Using VASP and PBEsol, we sought the strain along [001] under uniaxial stress at which the density of TiN (rock salt) comes to 5.41 g/cm³, with a tolerance of 0.01 g/cm³. The calculations are limited to -3, -1.5, 0, +1.5 and +3 %.

First result: 5.52 g/cm³, at 0 %. The value so far is too high. Since stretching a crystal usually lowers its density, the next setting is +1.5 %, which gives 5.46 g/cm³. A straight line through the last two runs reaches the target near +2.8 %. The nearest available setting, +3 %, gives 5.41 g/cm³. The target, 5.41 g/cm³, is met within tolerance, and the search ends.